**Finding the pressure that gives CuPt (P4/mmm) a chosen maximum zone-centre phonon frequency without LO shift**

Which pressure brings the maximum zone-centre phonon frequency without LO shift of CuPt (P4/mmm) to 247.87 cm⁻¹, give or take 2.00 cm⁻¹? Runs with PBE in CP2K settle it. The available runs cover 0, 3, 6 and 9 GPa and nothing in between.

At 0 GPa, the first calculation yields 218.24 cm⁻¹. The search began at one boundary of the settings, where the value proved too low. Moving to the only side left, it tries 6 GPa and finds 238.97 cm⁻¹.

Treating the change between the last two runs as linear, we expect the target near 8.6 GPa. The run at 9 GPa, the nearest available, gives 248.85 cm⁻¹. This lies close enough to the target to end the search.